# Finding the biaxial strain in the (11-20) plane that gives Li2TaNbO6 (R3) a chosen band gap

The aim is a band gap of 3.381 eV for Li2TaNbO6 (R3), within 0.008 eV, and the setting to vary is the biaxial strain in the (11-20) plane. Each run is a PBE calculation in CP2K. For the structures I relied on a prior relaxation with PBEsol, a separate method from the one behind these numbers. I can only run the calculation at 0, +0.75, +1.5 and +2.25 %, so I will restrict the search to these settings.

At 0 % I obtain 3.536 eV. My first run used a setting at one end of the range, and the value came out too high. That leaves settings on one side only, so I try +0.75 % next, which gives 3.476 eV. A linear estimate based on the last two runs points to about +1.94 %. At +2.25 %, the nearest available setting, the result is 3.379 eV. That meets the target 3.381 eV within the tolerance, and I stop.